Determination of the strain along [0001] under uniaxial stress that sets the maximum zone-centre phonon frequency without LO shift of SiGe3 (P-6m2)

The task is to find the strain along [0001] under uniaxial stress at which the maximum zone-centre phonon frequency without LO shift of SiGe3 (P-6m2) reaches 427.29 cm⁻¹, within 0.70 cm⁻¹. This is determined by calculations with Tersoff in LAMMPS. Calculations are available only at the following settings: -3, -1.5, 0, +1.5 and +3 %.

At -1.5 %, the calculated value is 438.11 cm⁻¹. As the value is too high and one run gives no direction, a second calculation is performed at -3 %, with the result 447.11 cm⁻¹.

The linear estimate is +0.3 %. The next run is therefore at 0 %, and it gives 428.76 cm⁻¹. Direction correct, step insufficient. The next run at +1.5 % gives 425.34 cm⁻¹. Of the available settings, 0 % and +1.5 % are neighbours whose results lie on either side of the target of 427.29 cm⁻¹, both outside the tolerance. 0 % gives the closest value, 428.76 cm⁻¹. The target would be reached at about +0.6 % on a straight line between the two results.

The runs described above are listed below in the order in which they were performed.

```
strain (%)	max. phonon at Γ, no LO shift (cm⁻¹)
-1.5	438.11
-3	447.11
0	428.76
1.5	425.34
```